For Si3Sn (P3m1), the question is which pressure brings the lattice parameter c to 6.63 Å within 0.01 Å. Calculations with r2SCAN in VASP 6.6.1 were used to find out. It should be said that runs could only be carried out at 0, 1, 2 and 3 GPa, and no intermediate settings were considered.

At 0 GPa, the first calculation gives 6.70 Å. It is known that pressure usually shortens the lattice parameters. As the result up to this point was too high, this pointed towards 2 GPa, which gave 6.65 Å. A linear estimate based on the last two runs gives about 2.8 GPa. The nearest available setting is 3 GPa, and there the result is 6.63 Å. As this falls within the tolerance, no further runs were needed.